This search covers 9 crystals that contain titanium. We seek a formation energy of −2.325 eV/atom within 0.070 eV/atom. Each candidate is calculated in turn with LDA in SIESTA. Known values of mean nearest-neighbour distance from earlier calculations:

| candidate | structure | mean nearest-neighbour distance (Å) |
|---|---|---|
| Ti3VSi4 | Pm | 2.4318 |
| Ti4PdPt3Si4 | P-43m | 2.5043 |
| Ti4CN3 | Cmmm | 2.0954 |
| TiMo2Si6 | C222 | 2.5039 |
| ZrTiSi2 | Cmmm | 2.6151 |
| ZrHfTi2N4 | Pmmm | 2.1725 |
| TiNi2PtSi4 | Pm | 2.3623 |
| Sr2HfTiO6 | P4/mmm | 2.1136 |
| Ti3TaSi4 | Pmmm | 2.5703 |

In earlier results for crystals that contain titanium, a higher formation energy mostly comes with a larger mean nearest-neighbour distance. Candidates are chosen with this in mind.

1. We start with TiMo2Si6. It gives −0.609 eV/atom.
2. Since the value is too high, we try ZrHfTi2N4. Its mean nearest-neighbour distance of 2.1725 Å is smaller. The result is −2.352 eV/atom.

This is the crystal sought. In total, two runs were made.